The task is to determine at which pressure the volume per atom of SnPb3S4 (Cmmm) comes to 23.9 Å³ within 0.1 Å³. Each run is an r2SCAN calculation in VASP. Runs are available only at 0, 1.5, 3, 4.5 and 6 GPa, and no intermediate settings may be used.

Starting at 1.5 GPa, we find 25.5 Å³. So far the value is too high. Since pressure lowers the volume per atom, the next setting should lie on the side that corrects this, and we therefore try 3 GPa, which gives 24.9 Å³.

From a linear estimate through the last two runs, the target should lie near 5.5 GPa. The closest setting on offer is 6 GPa, which gives 23.9 Å³. The result lies within the tolerance, and the search for 23.9 Å³ is complete after three runs.

All of the runs described above appear in the following table, kept in their original order.

```json
[
  {"pressure (GPa)": 1.5, "volume per atom (Å³)": 25.5},
  {"pressure (GPa)": 3, "volume per atom (Å³)": 24.9},
  {"pressure (GPa)": 6, "volume per atom (Å³)": 23.9}
]
```